### Finding a crystal with a set band gap among crystals that contain magnesium

One of 8 crystals that contain magnesium is wanted whose band gap is 4.7 eV within 0.3 eV. The band gap comes from GLLB-SC runs in GPAW, one crystal per run. Before the property calculations, each structure was relaxed with PBEsol. The table gives the known mean atomic mass of every candidate.

```
candidate    structure  mean atomic mass (u)
Mg3SbP            P3m1                    45
Mg3Hg3Se2S4         Cm                    80
Mg3CdF8           Cmmm                    28
MgSiP2           I-42d                    29
MgZrB2O6           R-3                    23
MgAl2S4         spinel                    30
Mg2Pt3O8          R-3m                    59
Mg3Cd3TeS5        P3m1                    58
```

The mean atomic mass serves as a guide here, since earlier results for crystals that contain magnesium show that a higher mean atomic mass mostly comes with a smaller band gap.

First run: Mg2Pt3O8, giving 3.1 eV. Since that is too low, Mg3SbP, with a lower mean atomic mass of 45 u, is next. Result: 1.8 eV. Mg3SbP breaks the rule of thumb: its result lies further from the target, so more than the mean atomic mass plays a part. Since that is too low, Mg3CdF8, with a lower mean atomic mass of 28 u, is next. Result: 8.8 eV. Too high, so next comes a crystal with a higher mean atomic mass: MgAl2S4, at 30 u. It gives 4.6 eV. This crystal matches the target value 4.7 eV, so the search stops after four runs.